**Searching point defects in crystals that contain titanium for a target change in volume per atom**

We search 10 point defects in crystals that contain titanium for one with a change in volume per atom of 1.18 % within 0.06 %, calculating the change in volume per atom with EAM in LAMMPS for one candidate at a time. The table below lists the distance to the site's neighbours of each candidate from earlier calculations.

| candidate | crystal structure | defect | mean distance to neighbours (Å) |
|---|---|---|---|
| TiNi | P2_1/m | 12.5% Ag, −1.5% biaxial strain in the (010) plane | 2.7429 |
| TiTaMo6 | P4/mmm | Mg-doped, cell of 32 atoms | 2.7967 |
| Ti2Pd3 | Cmcm | 8.33% Ag | 2.8763 |
| TiPt3 | P6_3/mmc | 2.78% Au | 2.8244 |
| TiTaMo2 | Heusler | Mg-doped, cell of 32 atoms | 2.8167 |
| TiAg | P4/nmm | Cu-doped, cell of 32 atoms | 2.8861 |
| Ti3Cu | Cu3Au type | W-doped, cell of 32 atoms | 2.8329 |
| TiCu4W | F-43m | 25% Ta | 2.8633 |
| TiPt | Pmma | Ag-doped, cell of 32 atoms | 2.8664 |
| TiPt8 | I4/mmm | 12.5% Au | 2.8029 |

The choice follows a trend from earlier results for point defects in crystals that contain titanium: those with a larger distance to the site's neighbours mostly show a smaller change in volume per atom.

Starting with TiPt8 with 12.5% Au, we find a change in volume per atom of 1.41 %.

The value exceeds the target, and we choose W-doped Ti3Cu, whose distance to the site's neighbours is larger at 2.8329 Å. It gives -0.18 %.

A linear estimate from the last two points suggests a distance to the site's neighbours near 2.8072 Å. The closest remaining candidate is Mg-doped TiTaMo2, at 2.8167 Å, giving 0.66 %.

Search terminated without result. From the results so far and the search rule, the sought crystal should have a distance to the site's neighbours between 2.8029 Å and 2.8167 Å. None of the untried candidates falls in this interval. Closest value obtained: 1.41 %, for TiPt8 with 12.5% Au.